At which biaxial strain in the (010) plane does the density of Si7Ge3SnC5 (Pm) come to 4.571 g/cm³, within 0.009 g/cm³? This was determined from PBEsol calculations in VASP 6.6.1. Apart from -1.5, -0.75, 0, +0.75 and +1.5 %, no settings are accessible to the runs.

At +1.5 %, a value of 4.412 g/cm³ is obtained.

The value so far is too low. Since stretching a crystal usually lowers its density, the next run uses 0 %, which gives 4.518 g/cm³.

A straight line through the last two runs reaches the target at about -0.75 %. The nearest available setting is -0.75 %, which gives 4.567 g/cm³.

The result is close enough to the target of 4.571 g/cm³, and three runs were needed in total.